I search for the biaxial strain in the (001) plane that brings the in-plane stress of Al5GaN6 (Cm) to 6.767 GPa ± 0.800 GPa, calculating with PET-MAD-S 1.6 in UPET 0.3.1. Runs are available at -2, -1, +1 and +2 % and at no other settings.

Starting at −2 %, I get −8.574 GPa. So far the result is too low. Because more stretching needs more tensile stress, the next run used −1 %. It gives −4.189 GPa. The last step went the right way but not far enough, so I go on to +1 %. It gives 3.653 GPa. A linear estimate from the two latest runs gives about +1.8 %. The closest setting I can use is +2 %. It gives 7.201 GPa. This meets the target within the tolerance, which ends the search after four runs.

The table below lists every run described above, in the order I made them.

| strain (%) | in-plane stress (GPa) |
|---|---|
| −2 | −8.574 |
| −1 | −4.189 |
| 1 | 3.653 |
| 2 | 7.201 |